Mg2NiAu (P4/mmm), density. Want 7.581 g/cm³, within 0.004 g/cm³. Will scan biaxial strain in the (110) plane. revPBE calculations in SIESTA. Settings are limited to -1, -0.5, 0, +0.5 and +1 %. Other values cannot be run.

First calculation at +1 % gives 7.557 g/cm³. The result is too low. From physics, stretching a crystal usually lowers its density. So the search goes to 0 %. It gives 7.598 g/cm³. From a straight line through the last two results: about +0.41 %. Nearest setting, +0.5 %, gives 7.581 g/cm³. That is within the tolerance. We stop here.

Full list of runs, in sequence:

| strain (%) | density (g/cm³) |
|---|---|
| 1 | 7.557 |
| 0 | 7.598 |
| 0.5 | 7.581 |